Calculations in CP2K 2026.2 with LDA give the mean nearest-neighbour distance of one candidate at a time. The search covers 11 crystals that contain silicon. The target is 2.4366 Å, within 0.0300 Å. Known beforehand is the mean atomic mass of each candidate:

```
candidate     structure  mean atomic mass (u)
Si5Ge3            P-43m                 44.79
SiGe         I2_12_12_1                 50.36
ZrSiSe           P4/nmm                 66.09
VSi2             P6_422                 35.70
Mg3Al2Si3N8          Pm                 20.20
SiSn               Ama2                 73.40
SiGe6Sn5           P3m1                 88.12
Si3Ge2CN8            Pm                 25.26
Si2GeC            I-42d                 35.20
BSi2N              Pmm2                 20.25
Mn2GaCo4Si       P4/mmm                 55.43
```

A rule from earlier results applies to crystals that contain silicon. Those with a higher mean atomic mass mostly have a larger mean nearest-neighbour distance. So the mean atomic mass guides the choice. We start with SiGe6Sn5. The result is 2.4942 Å. That is too high. So a crystal with a lower mean atomic mass comes next: SiSn, whose mean atomic mass is 73.40 u. It gives 2.4615 Å. It meets the tolerance. This crystal is the answer, found after two runs.